The task is to find which of 13 crystals of 5 elements has a minimum direct gap of 0.427 eV, within 0.100 eV. The minimum direct gap is calculated for one candidate at a time with PBEsol in VASP 6.6.1. The mean atomic mass of each candidate is already known and is listed below.

| candidate | structure | mean atomic mass (u) |
|---|---|---|
| K2La2SiC3O12 | Pm | 30.6 |
| KLaZrHfO6 | F-43m | 54.4 |
| Ba4AlGa3Si4H4 | P3m1 | 56.4 |
| AlGaIn2As2P2 | Pmm2 | 67.3 |
| ZrHfW2N4O4 | Cm | 63.1 |
| YSc3In2B3N9 | P31m | 34.0 |
| NaCdCO3F | P-6m2 | 30.6 |
| BaNaNbSnO6 | F-43m | 46.8 |
| Al2GaInAs3P | Amm2 | 61.8 |
| Li4Ti2SiSnO10 | P-4m2 | 23.9 |
| NaGaHg2Se3S | Cm | 95.4 |
| CsCdHCO3 | P-6m2 | 43.8 |
| ZrHfSnPb3O9 | Pm | 76.9 |

Among crystals of 5 elements, a higher mean atomic mass has in earlier results mostly gone with a smaller minimum direct gap, and the choice is made accordingly.

For the first candidate, YSc3In2B3N9, the minimum direct gap comes out as 2.112 eV. The result is too high. The next candidate therefore has a higher mean atomic mass: ZrHfW2N4O4, at 63.1 u, which gives 1.473 eV. With the value too high, the next choice is ZrHfSnPb3O9, whose mean atomic mass of 76.9 u is higher. The calculation gives 2.839 eV. Against the rule of thumb, ZrHfSnPb3O9 lies further from the target than the previous candidate. The mean atomic mass is therefore not the only factor, and the search goes on. Since the value exceeds the target, the search moves to a higher mean atomic mass and takes NaGaHg2Se3S (95.4 u). Its result is 0.358 eV. The result agrees with the target of 0.427 eV within the tolerance, and this crystal is therefore the one that was sought.